For K3TaO8 (I-42m), the biaxial strain in the (001) plane is sought at which the density equals 3.998 g/cm³ within a tolerance of 0.007 g/cm³. The calculations use PBEsol in the unnamed plane-wave code. At settings other than -1.5, -0.75, 0, +0.75 and +1.5 %, no runs could be done.

The first run, at 0 %, gives 3.942 g/cm³.

The current result is too low, and stretching a crystal usually lowers its density. This fixes the side on which the next setting is chosen. At -1.5 % the calculation gives 4.015 g/cm³.

The runs at -1.5 % and 0 % lie on either side of the target, and -0.75 % is chosen between them. The calculation gives 3.979 g/cm³.

Between the adjacent settings -1.5 % and -0.75 % the result passes the target of 3.998 g/cm³ without either value lying within the tolerance. The nearest result is that of -1.5 %, 4.015 g/cm³. Interpolating linearly, the target would be reached at about -1.15 %.

For reference, the complete sequence of runs is given below.

```
strain (%),density (g/cm³)
0,3.942
-1.5,4.015
-0.75,3.979
```